The aim is to find the pressure at which the density of MoSnSe4 (P-3m1) reaches 6.797 g/cm³, within 0.020 g/cm³. This is determined by calculations with PBE+D3(BJ) in VASP 6.6.1. The set of admissible settings is restricted to 0, 1, 2 and 3 GPa.

The search begins at 0 GPa, where the result is 6.663 g/cm³. With the value too low, the relation that pressure raises the density determines the side on which to continue. The run at 2 GPa returns 6.931 g/cm³. Fitting a straight line to the two most recent runs gives an estimate of about 1.0 GPa. The nearest setting that can be used is 1 GPa, where the result is 6.809 g/cm³. As this lies within the tolerance, the search terminates here.